The question considered here is which biaxial strain in the (010) plane gives MgMnSeO (Cm) a density of 4.71 g/cm³, to within 0.01 g/cm³. It is answered with PBE calculations carried out in VASP. The set of settings at which calculations were possible is limited to -1, 0, +1 and +2 %.

A first run is made at +1 %, giving 4.65 g/cm³. Given that the present result is too low, and given that stretching a crystal usually lowers its density, the appropriate next setting is −1 %. It gives 4.78 g/cm³.

Drawing a straight line through the two most recent results suggests about +0.1 %. The run is therefore made at 0 %, the nearest available setting, and yields 4.71 g/cm³. This value meets the target of 4.71 g/cm³ within the tolerance, so no further runs are required.

The complete sequence of runs is given in the table that follows, beginning with the earliest.

\begin{tabular}{lr}
\hline
strain (\%) & density (g/cm³) \\
\hline
1 & 4.65 \\
-1 & 4.78 \\
0 & 4.71 \\
\hline
\end{tabular}